The question is at which pressure the lattice parameter c of Si2SnO6 (C2) reaches 5.7113 Å, within 0.0200 Å. Calculations with PET-OMat-S in UPET 0.3.1 answer it. Calculations are available only at 0, 3, 6 and 9 GPa, so the answer must be chosen from these settings.

A first calculation at 9 GPa yields 5.5537 Å. Because pressure usually shortens the lattice parameters, a value that is too low calls for a move to 3 GPa. That setting gives 5.6559 Å.

A straight line through the last two runs reaches the target near -0.3 GPa. The nearest available setting, 0 GPa, gives 5.7727 Å. No available setting meets the target. The results for 0 GPa and 3 GPa, which are neighbouring settings, bracket 5.7113 Å, but neither lies within the tolerance. The closer is 3 GPa, with 5.6559 Å, and a straight line between the two results reaches 5.7113 Å at about 1.6 GPa.